At what pressure does the maximum zone-centre phonon frequency without LO shift of TaC (rock salt) come to 577.8 cm⁻¹, within a tolerance of 2.0 cm⁻¹? This is settled by calculations at the PBE level in CP2K 2026.2. Calculations are, however, available only at 0, 5, 10 and 15 GPa, so the answer must be drawn from these settings alone.

The first run, at 0 GPa, gives 545.7 cm⁻¹. 5 GPa is taken next, because the first run, made at the outermost setting, returned a value that was too low and so left only one direction open. The value at 5 GPa is 561.9 cm⁻¹. Taking the last two results to lie on a straight line gives an estimate of about 9.9 GPa, and the run is made at the nearest available setting, 10 GPa. It gives 577.3 cm⁻¹. The target of 577.8 cm⁻¹ is thereby met to within the tolerance, and the search stops here.